Screening crystals that contain germanium for a given formation energy

To find which of 10 crystals that contain germanium has a formation energy of -0.35 eV/atom within 0.04 eV/atom, I calculated the candidates one by one with PBE in the unnamed plane-wave code. Earlier calculations provide the volume per atom for each candidate, as listed in the following table.

| candidate | volume per atom (Å³) |
|---|---|
| Si9Ge (I-4m2) | 20.7 |
| Si2GeSnC2 (P3m1) | 15.8 |
| Si14GeSn (P-42m) | 21.4 |
| GePb2C (Cm) | 24.5 |
| NiPt5Si5Ge (Pm) | 14.6 |
| Zn4CdGeO6 (Cm) | 13.6 |
| Ge3Sn (P2/m) | 26.9 |
| Ti3Co3SiGe2 (P-62m) | 13.5 |
| Si2Ge3Sn3 (Cm) | 28.9 |
| Co5Ru3Si2Ge2 (Pmm2) | 12.3 |

Among crystals that contain germanium, a larger volume per atom has mostly gone with a higher formation energy in earlier results, and I chose candidates accordingly.

The first candidate is Ti3Co3SiGe2, whose formation energy comes out as -0.67 eV/atom. Since the result falls short of the target, the next candidate has a larger volume per atom. I took Si2GeSnC2 (15.8 Å³) and obtained 0.40 eV/atom. The last two results, joined by a straight line, point to a volume per atom of about 14.2 Å³. Among those left, NiPt5Si5Ge is closest, at 14.6 Å³. It yields -0.52 eV/atom. I stopped the search at this point. The results and the search rule put the wanted volume per atom between 14.6 Å³ and 15.8 Å³, but no untried candidate lies in this interval. Of the crystals I computed, NiPt5Si5Ge came closest, at -0.52 eV/atom.